At which shear strain between [11-20] and [1-100] does the mean nearest-neighbour distance of Al3SbAs2 (P3m1) come to 2.482 Å, within 0.001 Å? Calculations with r2SCAN in VASP answer this. Only the settings 0, +2.25, +4.5 and +6.75 % are available for this search.

Starting at +4.5 %, the calculation gives 2.486 Å.
This is above the target. One run does not show which way to move, so a second run follows at 0 %. It gives 2.492 Å.
A straight line through the last two runs reaches the target at about +7.5 %. The nearest available setting is +6.75 %, and it gives 2.483 Å.
The value falls within the tolerance of the target, which ends the search.